For a set of 12 crystals of two elements, a candidate with a transverse speed of sound of 3.473 km/s, within 0.060 km/s, was sought. The calculations were performed with MACE and MACE-MPA-0, one candidate at a time.

Values of the mean nearest-neighbour distance are available from earlier calculations for all candidates and are collected in the following table.

| candidate | mean nearest-neighbour distance (Å) |
|---|---|
| TaNb5 (F-43m) | 2.8704 |
| MnFe2 (C2/m) | 2.4415 |
| ScN (zinc blende) | 2.1228 |
| VRu3 (Cu3Au type) | 2.6920 |
| Fe3Ni2 (C2/m) | 2.4896 |
| CuMo (P4/mmm) | 2.6047 |
| NaAs (P4/mmm) | 2.9982 |
| NdSe (rock salt) | 2.9891 |
| Mn3Si (P6_3/mmc) | 2.4695 |
| Ni2Cu3 (C2/m) | 2.5014 |
| LuAl3 (Cu3Au type) | 2.9671 |
| CrSi2 (P6_422) | 2.4454 |

Earlier results for crystals of two elements show that those with a larger mean nearest-neighbour distance mostly have a lower transverse speed of sound. This trend was used to guide the choice of candidates.

Initially, VRu3 was calculated, and its transverse speed of sound was found to be 3.250 km/s.

As the value was too low, CuMo was taken next because of its smaller mean nearest-neighbour distance of 2.6047 Å. A value of 2.441 km/s was obtained.

The result for CuMo moved away from the target, contrary to the rule of thumb, which indicates that the mean nearest-neighbour distance is not the only factor. The search was nevertheless continued. A crystal with a smaller mean nearest-neighbour distance was required, since the result was too low. For MnFe2, with 2.4415 Å, the calculation yielded 3.221 km/s.

The result lay below the target. Accordingly, a candidate with a smaller mean nearest-neighbour distance was selected, namely ScN (2.1228 Å), which gave 3.498 km/s.

This crystal is therefore the one that was sought, and the search was ended.